Which of 11 films with (001) faces that contain selenium has a surface energy of 0.588 J/m², within 0.030 J/m²? Calculations with PBEsol in VASP, one candidate at a time, can find out.

As a starting point, here is the mean nearest-neighbour distance of each candidate from earlier calculations.

\begin{tabular}{lrrr}
\hline
candidate & crystal structure & film & mean nearest-neighbour distance (Å) \\
\hline
CaSe(001) & rock salt & 14.7 Å & 2.91 \\
BaSe(001) & rock salt & 9.8 Å & 3.24 \\
TeSe(001) & P4/mmm & 9.4 Å & 2.79 \\
BaTiAg2Se4(001) & I222 & 12.6 Å & 2.55 \\
KHgSe(001) & C2/m & 14.5 Å & 2.93 \\
PdSeS(001) & P2\_1/c & 8.4 Å & 2.27 \\
Pb3SeS2(001) & Immm & 6.3 Å & 2.92 \\
Co2SbAsSe2(001) & P2\_1 & 5.8 Å & 2.30 \\
Ta4InTe4Se4(001) & F-43m & 11.0 Å & 2.60 \\
PdSbSe(001) & P2\_13 & 12.6 Å & 2.58 \\
Pd4Se(001) & P-42\_1c & 11.3 Å & 2.44 \\
\hline
\end{tabular}

Guided by earlier results for films with (001) faces that contain selenium, the search relies on the finding that those with a larger mean nearest-neighbour distance mostly show a lower surface energy. First up is CaSe(001), with a result of 0.432 J/m². Below the target, then. Next in line is Ta4InTe4Se4(001), chosen for its smaller mean nearest-neighbour distance of 2.60 Å, and it gives 0.286 J/m². Against expectation, Ta4InTe4Se4(001) lands further from the target. Clearly mean nearest-neighbour distance alone does not decide the outcome, and the search continues. Since the value is below the target, Co2SbAsSe2(001) follows, its mean nearest-neighbour distance of 2.30 Å being smaller. It returns 0.877 J/m². A straight line through the last two results puts the target at a mean nearest-neighbour distance of about 2.45 Å. Of the candidates left, Pd4Se(001) comes nearest (2.44 Å), and it gives 1.419 J/m². That result for Pd4Se(001) does not fit the rule of thumb, showing that more than mean nearest-neighbour distance is at play. More candidates remain to be tried. Since the value is above the target, PdSbSe(001) follows, its mean nearest-neighbour distance of 2.58 Å being larger. It returns 0.570 J/m². This crystal fits, and the search ends here.